Search over share of Co replaced by Pt for a wanted lattice parameter c of Co5Ru2Si2Ge2 (P3m1)

The question addressed is which share of Co replaced by Pt gives Co5Ru2Si2Ge2 (P3m1) a lattice parameter c of 10.1116 Å to within 0.0800 Å. The answer comes from a series of PBEsol calculations in GPAW. No runs can be made between the listed settings, which are 0, 20, 60, 80 and 100 %.

The first run, at 100 %, gives 11.8021 Å. With the starting setting at the edge of what is available and its result above the target, the search can only proceed in one direction. It moves to 60 %, where the calculation returns 10.9695 Å. A straight line through the last two runs reaches the target at about 19 %. The nearest available setting is 20 %, which gives 10.4641 Å. The last step moved the value in the right direction but not far enough, so the next run goes further, to 0 %, and gives 10.1435 Å. Since the result falls inside the tolerance, the search is complete after four runs.